**Searching crystals that contain zirconium for a chosen volume per atom**

One by one, 14 crystals that contain zirconium are calculated with PET-OMat-S in UPET, with the goal of finding a volume per atom of 18.600 Å³ within 0.500 Å³.

The known mean atomic mass of each candidate is shown below.

```
candidate    structure  mean atomic mass (u)
Zr2HfN3         I4/mmm                  67.2
Zr2NiPtGe2       P-4m2                  96.9
ZrRu         CsCl type                  96.1
ZrHfRuN3          P3m1                  68.8
Sr3Zr3In2N2      P-4m2                  79.4
ZrCrMoN3          Imm2                  46.9
Zr2HfO6           Immm                  50.8
ZrNbZn2           Amm2                  78.7
SrZrZn4Sb4        P2/m                  92.7
ZrGa2Fe2        I4/mmm                  68.5
Zr2HfN3           Cmmm                  67.2
Zr2PtSnS8         C2/c                  62.7
ZrCu              Cmcm                  77.4
Zr3Sn3N8            R3                  53.0
```

Earlier results give a useful pointer here: among crystals that contain zirconium, those with a higher mean atomic mass tend, in most cases, to have a larger volume per atom as well. The first candidate is Zr2HfN3 (I4/mmm), and its volume per atom comes out as 11.984 Å³. That falls short of the target, which points to a higher mean atomic mass. The next candidate is ZrRu (96.1 u), and it yields 17.496 Å³. This is too low, so a crystal with a higher mean atomic mass is chosen next: Zr2NiPtGe2, with a mean atomic mass of 96.9 u. It gives 18.470 Å³. That crystal meets the target within the tolerance, so the search concludes here, having taken three runs.